# Data on ScAlIn2O6 (Cm): biaxial strain in the (010) plane and the resulting band gap

The question is which biaxial strain in the (010) plane gives ScAlIn2O6 (Cm) a band gap of 2.27 eV, within 0.02 eV. It is answered by calculations with LDA, carried out in VASP 6.6.1. Calculations are available only at the following settings: -2, -1, 0, +1 and +2 %.

At 0 %, the first run yields 2.53 eV. Too high so far. To find out which way to move, a second run is made at +1 %, and it yields 2.41 eV. The last two runs, joined by a straight line, point to about +2.2 %. The nearest setting that can be used is +2 %, giving 2.28 eV. As this falls within the tolerance, the search is complete.